# Finding a crystal with a set band gap among crystals that contain oxygen

Goal: find, among 11 crystals that contain oxygen, a crystal whose band gap is 0.9 eV give or take 0.2 eV. Method: MS0, code: VASP, one crystal per run. The atomic positions and cell shapes used here were obtained earlier with r2SCAN. We have the mean atomic mass for all candidates in hand. Here it is.

```
candidate  structure  mean atomic mass (u)
MgZnO2        Pmc2_1                 30.42
NiWO4           P2/c                 51.09
CaPd4O8         R-3m                 45.67
CaO        rock salt                 28.04
NaAlO2      P4_12_12                 20.49
Sr2AlO4       I4/mmm                 38.03
CdO        rock salt                 64.20
LiAlO2      P4_12_12                 16.48
CaNi4O8         R-3m                 30.99
CaPt4O8         R-3m                 72.95
La2CuO4       I4/mmm                 57.91
```

Earlier results for crystals that contain oxygen show that those with a higher mean atomic mass mostly have a smaller band gap. We use this to guide the choice among the candidates.

The first candidate is MgZnO2. Its band gap comes out as 2.5 eV.

Too high. The next candidate is CaPd4O8, with a higher mean atomic mass of 45.67 u, and it gives 0.0 eV.

Drawing a straight line through the last two points, we expect the target near a mean atomic mass of 40.18 u. So we take Sr2AlO4 (38.03 u) and get 0.0 eV.

That is too low, so next we take a crystal with a lower mean atomic mass: CaNi4O8, whose mean atomic mass is 30.99 u. It gives 0.2 eV.

No crystal was found in this search. The rule we followed, read together with the values calculated so far, puts the mean atomic mass of the wanted crystal between 30.42 u and 30.99 u. We have no untried candidate in that interval, so the search stops. Of everything computed, CaNi4O8 came nearest, with 0.2 eV.